Calculations with PBEsol in Quantum ESPRESSO show at which biaxial strain in the (0001) plane the Young's modulus of YScAlN3 (P3m1) comes to 325.44 GPa, within 3.00 GPa. We can compute results at -3, -2, -1 and 0 %, and at no other setting.

At -2 %, the first run yields 347.11 GPa. The result exceeds the target. We need a second point to find the direction. At -1 % we get 326.92 GPa. The target of 325.44 GPa is reached at -1 %, with 326.92 GPa.